### Biaxial strain in the (010) plane as a means to set the volume per atom of AgMo (Cmmm)

We determine, with PBEsol in VASP, the biaxial strain in the (010) plane at which AgMo (Cmmm) attains a volume per atom of 15.79 Å³ to within 0.02 Å³. Calculations are available only at -2.4, -1.2, 0, +1.2 and +2.4 %.

The first run, at 0 %, gives 15.69 Å³. The result so far is too low. Given that stretching a crystal usually gives it more volume, +2.4 % is run next and yields 15.86 Å³. A straight line through the last two runs reaches the target at about +1.4 %. The nearest available setting, +1.2 %, gives 15.79 Å³. This satisfies the tolerance, and the search is complete after three runs.

Below, each run is listed in the order in which it was made.

\begin{tabular}{lr}
\hline
strain (\%) & volume per atom (Å³) \\
\hline
0 & 15.69 \\
2.4 & 15.86 \\
1.2 & 15.79 \\
\hline
\end{tabular}